**Locating a crystal with a specified mean nearest-neighbour distance among crystals of space group I4/mmm**

To find a crystal among 9 crystals of space group I4/mmm with a mean nearest-neighbour distance of 2.8482 Å, within 0.0400 Å, the candidates were calculated one by one with PET-OMAD-S, using UPET 0.3.1.

Each candidate's mean atomic mass was available in advance and is shown in the table below.

```
candidate  mean atomic mass (u)
Sc2AlC2                      28
Ti2MoCN2                     39
Cd2SnTe3                    121
SnPb4Te5                    159
Pt3Sb                       177
SrNi2Ge2                     70
BaPd2P2                      82
SnPb2SeS2                   113
Pd2W                        132
```

For crystals of space group I4/mmm, a higher mean atomic mass had mostly coincided with a larger mean nearest-neighbour distance in earlier results, so candidates were selected with this in mind. Starting with BaPd2P2, the mean nearest-neighbour distance was found to be 2.5928 Å. The result was too low. A candidate with a higher mean atomic mass was therefore chosen, Cd2SnTe3 at 121 u, and it gave 3.0050 Å. A straight line through the last two results gave about 106 u for the mean atomic mass at the target. The candidate left closest to this was SnPb2SeS2, at 113 u, and it gave 2.9242 Å. The closest value obtained was 2.9242 Å, for SnPb2SeS2. The results up to that point, read together with the rule used to choose candidates, indicated that the wanted crystal would have a mean atomic mass between 82 u and 113 u. Because no remaining candidate had a mean atomic mass within that range, the search was concluded after three runs without a match.